**Screening of crystals that contain silicon for a chosen Grüneisen parameter**

Goal: a Grüneisen parameter of 2.27 (tolerance 0.03) among 12 crystals that contain silicon. Method: PBEsol in VASP 6.6.1, one candidate per run.

From earlier calculations I already have the bulk modulus for every candidate, as shown in the following table.

| candidate | structure | bulk modulus (GPa) |
|---|---|---|
| YCo2Si2 | I4/mmm | 159.06 |
| LaNi2Si2 | I4/mmm | 132.17 |
| Ca2Si | antifluorite | 38.99 |
| NbPdSi | Pnma | 214.15 |
| PtSi | Pnma | 196.83 |
| MnSi | CsCl type | 248.05 |
| ZrPd2Si2 | I4/mmm | 176.78 |
| CaIrSi3 | I4mm | 119.72 |
| HfCo2Si2 | I4/mmm | 206.97 |
| SrLaCu4Si4 | Cmmm | 106.37 |
| NiIr3Si8 | Pm-3m | 188.78 |
| Si7Ge | R3m | 90.72 |

Earlier results for crystals that contain silicon link the two properties: a higher bulk modulus mostly means a larger Grüneisen parameter. I pick the candidate accordingly.

I began with YCo2Si2, whose Grüneisen parameter I calculated as 1.52.

Since the value falls short of the target, I took MnSi, whose bulk modulus is higher at 248.05 GPa. The result was 2.25.

This crystal is the one I was looking for.